Target: a uniaxial stress of −4.459 GPa for AlRu (CsCl type), within 0.400 GPa. Calculations with r2SCAN+rVV10 in VASP 6.6.1 search over strain along [001] under uniaxial stress. Runs can be made at -1.6, -0.8, +0.8 and +1.6 % and at no other settings.

At +0.8 %, the result is 2.032 GPa. So far the result is too high, and more stretching needs more tensile stress. The search therefore moves to −0.8 %: −2.092 GPa. A straight line through the last two runs reaches the target at about −1.72 %. The nearest available setting, −1.6 %, gives −4.257 GPa. That is close enough to −4.459 GPa, within tolerance, so no further run is made.